The question was at which thickness of a film with (100) faces the surface energy of NbP2 (C2/m) reaches 2.269 J/m², within 0.008 J/m². We answered it with r2SCAN calculations in GPAW 26.7.0. Only the settings 3.9, 7.7, 11.6 and 15.4 Å were available for the runs.

Starting at 3.9 Å, we obtained 2.134 J/m².

After the first run at the end of the range gave too low a value, the only settings left were on one side of it. We ran 11.6 Å next. The result was 2.298 J/m².

The target lay between the results at 3.9 Å and 11.6 Å, so the next run was at 7.7 Å, between the two. It gave 2.267 J/m².

The value was within the tolerance, so we stopped after three runs.